## Which share of Nb replaced by Ta gives HfTi2Nb3N6 (Pmm2) the wanted formation energy

This section looks for the share of Nb replaced by Ta at which the formation energy of HfTi2Nb3N6 (Pmm2) is −1.3577 eV/atom, within 0.0030 eV/atom. All runs use PBE in VASP 6.6.1. Calculations can be carried out only at the following settings: 0, 33.3, 66.7 and 100 %.

The first run, at 100 %, gives −1.3222 eV/atom.

With the first run at the end of the available range and its result too high, all remaining candidates lie on one side. 33.3 % is tried next and gives −1.3595 eV/atom.

Here the result falls within the tolerance, which concludes the search.